Tuning the maximum atomic spin moment of LiMnAsO4 (Pnma) by share of Mn replaced by Fe

Aim: find the share of Mn replaced by Fe at which LiMnAsO4 (Pnma) has a maximum atomic spin moment of 4.139 μB, within 0.003 μB. The runs use PBE in the unnamed code. Only 0, 25, 50, 75 and 100 % are on offer as run settings.

First run at 50 %: 4.119 μB. As the value is too low and a single run gives no direction, the next run is at 75 %. It comes out at 4.110 μB. The change was in the wrong direction, so 25 %, on the opposite side, is tried next. It gives 4.129 μB. The last step went the right way but not far enough, so the next run is at 0 %, further on. It gives 4.137 μB. This meets the target of 4.139 μB to within the tolerance, and the search ends.